**Adjusting biaxial strain in the (010) plane to reach a chosen band gap in SnSe (Cmcm)**

Task: find the biaxial strain in the (010) plane at which the band gap of SnSe (Cmcm) reached 0.76 eV, within 0.01 eV. Calculations were run with mBJ in VASP. The calculations started from structures already relaxed with rev-vdW-DF2. We could run the calculations at -2, -1, 0, +1 and +2 %, and at no other settings.

A first calculation at +1 % gave 0.72 eV. Too low. With only one point the direction was not known, so a second run followed at −1 %, giving 0.34 eV. The last step went the wrong way, so the next run was at +2 %, on the other side. It gave 0.78 eV. No setting met the target of 0.76 eV. The neighbouring settings +1 % and +2 % bracketed it, but neither result was within the tolerance. The closest was +2 %, with 0.78 eV. A straight line between the two results reached the target at about +1.7 %.